Among 10 crystals that contain mercury, we seek a density of 8.441 g/cm³, allowing a deviation of 0.200 g/cm³. Calculations with r2SCAN in the unnamed plane-wave code proceed one candidate at a time. For every candidate the mean atomic mass is already known. The table gives it.

```
candidate            mean atomic mass (u)
Ga2HgAs2 (Cmmm)                      98.0
MgCoHg2O4 (Cm)                       68.6
LaHg2 (P6/mmm)                      180.0
In2HgS4 (spinel)                     79.8
ZnHg2Te3 (Imm2)                     141.6
HgPb3Se4 (R-3m)                     142.3
Mg2CdHg2Te5 (I-4m2)                 120.0
AlHg2 (I4/mmm)                      142.7
HgF2 (fluorite)                      79.5
LaHg (CsCl type)                    169.8
```

Within crystals that contain mercury, a crystal with a higher mean atomic mass mostly also has a higher density, according to earlier results. The choice of the next candidate rests on this. A first calculation, for Mg2CdHg2Te5, returns 5.736 g/cm³. We are below the target and move to LaHg, whose mean atomic mass of 169.8 u is higher. This gives 9.494 g/cm³. A straight line through the last two results puts the target at a mean atomic mass of about 155.8 u. Among the remaining candidates, AlHg2 comes nearest (142.7 u), and it gives 11.088 g/cm³. The rule of thumb fails for AlHg2, whose result lies further from the target. The mean atomic mass therefore does not determine everything, and we carry on. Since the result exceeds the target, the next candidate has a lower mean atomic mass. We take ZnHg2Te3 (141.6 u) and find 7.128 g/cm³. Since the result falls short of the target, the next candidate has a higher mean atomic mass. We take HgPb3Se4 (142.3 u) and find 8.468 g/cm³. The result meets the target of 8.441 g/cm³, so this crystal is the one sought.